This section determines the thickness of a film with (110) faces that gives CdTe (zinc blende) a minimum direct gap of 2.6 eV, within 0.1 eV, from HSE06@PBE calculations in GPAW 26.7.0. A preceding relaxation with PBE provides the crystal structures used here. The available settings are limited to 4.7, 7, 9.4 and 11.7 Å.

The search begins at 9.4 Å, which gives 2.0 eV.

This is too low, and a single run does not show which way to go, so we add a run at 4.7 Å. It gives 2.6 eV. This satisfies the tolerance, and the search concludes.